The aim here is to find at which pressure the lattice parameter a of Hf2GeSnO8 (Immm) comes to 6.2196 Å, within 0.0030 Å. I answer this with PBEsol calculations in the unnamed plane-wave code. Calculations can be carried out only at the following settings: 0, 2.5, 5, 7.5 and 10 GPa.

My first run used 0 GPa and gave a value of 6.2485 Å.

Given that pressure usually shortens the lattice parameters, and that the value so far was too high, the appropriate next setting was 5 GPa. At this setting I found 6.2186 Å.

With this value inside the tolerance, I stopped the search after two runs in total.